At what share of Ga replaced by Al does the Debye temperature of GaP (zinc blende) reach 441.9 K, within 3.0 K? Calculations with PBEsol in VASP answer this. The settings that can be computed are 0, 25, 50, 75 and 100 %.

First run: 450.6 K at 25 %.

Too high. A single run cannot show the direction, so 75 % is tried next. It gives 499.5 K.

The last step went the wrong way. The next run is at 0 %, on the other side. It gives 434.1 K.

0 % and 25 % are neighbouring settings. The target of 441.9 K lies between their results. Neither result is within the tolerance. The closer one is 0 %, with 434.1 K. A straight line between the two results reaches 441.9 K at about 12 %.